### Searching crystals that contain aluminium for a given density of states near the Fermi level

To find which of 9 crystals that contain aluminium reaches a density of states near the Fermi level of 0.484 states/eV per atom (within 0.010 states/eV per atom), I calculated candidates one after the other using rMS-RPBEl in VASP 6.6.1. For each candidate, the mean nearest-neighbour distance is known from previous calculations:

```
candidate,structure,mean nearest-neighbour distance (Å)
TiAlCu2,P4/mmm,2.581
Zr3Al3Cu2Pd,P-62m,2.622
Zr3Al3NiCu2,P-62m,2.578
Zr3Al3Cu2Pt,P-62m,2.621
TiAlAg2,P4/mmm,2.764
Al3Pt2,P-3m1,2.529
Zr3Al3Cu2Rh,P-62m,2.613
Al4Ni3Ru,P4/mmm,2.511
TiAlPt2,P4/mmm,2.676
```

Among crystals that contain aluminium, a larger mean nearest-neighbour distance has mostly gone with a higher density of states near the Fermi level in earlier results. That steered which candidate I picked next.

TiAlAg2 came first and gave 0.543 states/eV per atom. The value was above the target. Going to a smaller mean nearest-neighbour distance meant Zr3Al3Cu2Pd, at 2.622 Å, which gave 0.491 states/eV per atom. That matches the target of 0.484 states/eV per atom, so the search among the crystals ended here after two runs.